Calculations with r2SCAN, carried out in VASP for one candidate after another, are used to find which of 13 films with (110) faces that contain oxygen has a band gap of 4.70 eV within 0.10 eV.

For every candidate the mean nearest-neighbour distance is already known from earlier calculations. The table below collects these values.

| candidate | crystal structure | film | mean nearest-neighbour distance (Å) |
|---|---|---|---|
| Ba2YTaO6(110) | Fm-3m | 11.9 Å | 2.16 |
| SbO2(110) | C2/c | 10.1 Å | 1.97 |
| LaSO(110) | Cmce | 8.0 Å | 2.20 |
| HfO2(110) | I4_1/amd | 4.2 Å | 1.95 |
| ZnO(110) | zinc blende | 11.3 Å | 1.93 |
| Ba2CaMoO6(110) | Fm-3m | 11.8 Å | 2.12 |
| ScAsO4(110) | I4_1/amd | 9.5 Å | 1.77 |
| BaO2(110) | I4/mmm | 16.0 Å | 1.89 |
| V2Zn2O7(110) | C2/m | 10.1 Å | 1.77 |
| TaAlO4(110) | I4_1md | 4.6 Å | 1.84 |
| SiGeO4(110) | C222_1 | 14.9 Å | 1.64 |
| ZrSiO4(110) | I4_1/amd | 7.0 Å | 1.72 |
| YAsO4(110) | I4_1/amd | 7.5 Å | 1.80 |

Previous results for films with (110) faces that contain oxygen indicate that a larger mean nearest-neighbour distance mostly comes with a smaller band gap. Candidates are chosen with this in mind. We begin with Ba2YTaO6(110), which gives 2.85 eV. The result lies below the target. The next candidate therefore has a smaller mean nearest-neighbour distance, namely ZnO(110) at 1.93 Å, and gives 1.47 eV. Contrary to the rule of thumb, ZnO(110) lies further from the target than the previous candidate. The mean nearest-neighbour distance alone does not decide the outcome, and the search goes on. Since the value falls short of the target, the search moves to ZrSiO4(110), whose mean nearest-neighbour distance of 1.72 Å is smaller. Its result is 4.63 eV. This crystal is the one sought, and the search ends after three runs.